Which of 10 crystals of three elements has a density of 8.709 g/cm³, within 0.200 g/cm³? Candidates are calculated one by one with PET-OMAD-S in UPET 0.3.1.

The table lists the known mean atomic mass of each candidate.

```
candidate,mean atomic mass (u)
TiAlCu (I4mm),46.1
CsLaSe2 (R-3m),107.4
TaNbSe3 (P2_1/m),102.2
Sc2TiB6 (R-3m),22.5
Ta3WS8 (Cmmm),81.9
YSc4N5 (R-3m),33.9
Al3SbAs2 (P3m1),58.8
ScGa2N3 (P3m1),37.7
CuAg2Sn (Pmn2_1),99.5
HfNb2N3 (I4/mmm),67.7
```

Guide for the selection: in earlier results for crystals of three elements, mean atomic masses and densities mostly rise together.

Run 1, ScGa2N3: 5.092 g/cm³. The result is below target, so Ta3WS8, with a higher mean atomic mass of 81.9 u, is next. It gives 7.116 g/cm³. Result too low. Next candidate TaNbSe3, mean atomic mass 102.2 u, higher than before. Result 8.672 g/cm³. This crystal is the one the search was looking for.